Using UPET with PET-OMat-S+D3(BJ), a series of runs is made to locate the biaxial strain in the (0001) plane at which the volume per atom of BaHfFe2O6 (R3) matches 12.12 Å³ to within 0.04 Å³. The available runs are restricted to -3.6, -2.4, -1.2 and 0 %.

Run one is made at 0 % and gives 12.60 Å³.
It is known that stretching a crystal usually gives it more volume. With the present value too high, the search therefore moves to -1.2 %, which returns 12.41 Å³.
Continuing in the same direction, since the last step did not go far enough, a run at -3.6 % gives 12.05 Å³.
The runs at -3.6 % and -1.2 % now bracket the target. A run at the intermediate setting -2.4 % gives 12.23 Å³.
Between the adjacent settings -3.6 % and -2.4 % the result crosses 12.12 Å³, but neither result is within tolerance, so no available setting qualifies. The closest is -3.6 % (12.05 Å³). Interpolating linearly between them gives an estimate of about -3.1 %.